Among 11 crystals of three elements, a crystal with a net spin moment per atom of 1.07 μB ± 0.10 μB is sought. Candidates are calculated one after another using VASP 6.6.1 at the PBE+U level.

The table below lists the volume per atom of the candidates, as determined in earlier calculations.

\begin{tabular}{lr}
\hline
candidate & volume per atom (Å³) \\
\hline
CsFe3F10 (Pma2) & 14.0 \\
EuOs4Sb12 (Im-3) & 24.7 \\
NaV2O4 (Pmmn) & 12.7 \\
ZnFe2O3 (Pmmn) & 10.6 \\
Eu2Zn3Si (Pmc2\_1) & 22.4 \\
CrAgF5 (P2\_1/c) & 14.4 \\
MnB2O4 (C2/c) & 8.7 \\
Eu4MgNi (F-43m) & 33.5 \\
LaMnO3 (Pnma) & 12.8 \\
EuB2Se4 (R-3) & 26.8 \\
Gd3Fe11Si4 (P6/mmm) & 14.5 \\
\hline
\end{tabular}

The choice of candidates is guided by earlier results for crystals of three elements, in which a larger volume per atom mostly goes with a larger net spin moment per atom.

The search begins with MnB2O4, giving 0.00 μB. To bring the value up, the next pick had a larger volume per atom. It was CrAgF5, whose volume per atom was 14.4 Å³, and the result was 0.29 μB. Joining the last two results by a straight line, the target corresponds to a volume per atom of approximately 29.7 Å³. The calculation for EuB2Se4, the nearest remaining candidate at 26.8 Å³, gave 1.00 μB. The search concludes with EuB2Se4, for which 1.00 μB is obtained, within tolerance of the target.